The aim is to identify which of 8 crystals that contain cadmium has a shear modulus of 13 GPa, within 1 GPa. The shear modulus is calculated for one candidate at a time, using PBEsol in the unnamed code.

Values of the volume per atom from earlier calculations are available for each candidate and are shown in the table below.

```
candidate          volume per atom (Å³)
Mg2Cd2TeS3 (Pm)                  25.885
Zn3CdSeS3 (R3m)                  21.257
ZnCd3O4 (Pm-3m)                  12.232
CdPbSe2 (P4/mmm)                 25.386
AlInCdO4 (R3m)                   12.219
Zn2Cd2SeS3 (P3m1)                22.650
CdTe (R3m)                       34.172
Cd4HgS5 (Imm2)                   24.825
```

Among crystals that contain cadmium, a larger volume per atom has mostly been found together with a lower shear modulus in earlier results, and the search is directed accordingly. ZnCd3O4 is taken as the first candidate. The calculated shear modulus is 51 GPa. This is too high, so a crystal with a larger volume per atom is chosen next: CdTe, with a volume per atom of 34.172 Å³. It gives 14 GPa. This is the crystal that was sought, and the search concludes here.